The aim here is to find the biaxial strain in the (001) plane for which AlP (zinc blende) has a minimum direct gap of 3.889 eV, within 0.020 eV, using G0W0@PBE calculations in VASP. Relaxation of the crystal structures had been carried out earlier, with PBEsol. Runs are limited to -1, 0, +1 and +2 %, and no intermediate settings are available.

A first calculation is made at 0 % and gives 4.187 eV.

The value exceeds the target. Since one run alone does not indicate the direction, we try +2 % next and obtain 3.889 eV.

The target value is thus reached within the tolerance, and the search ends at this point.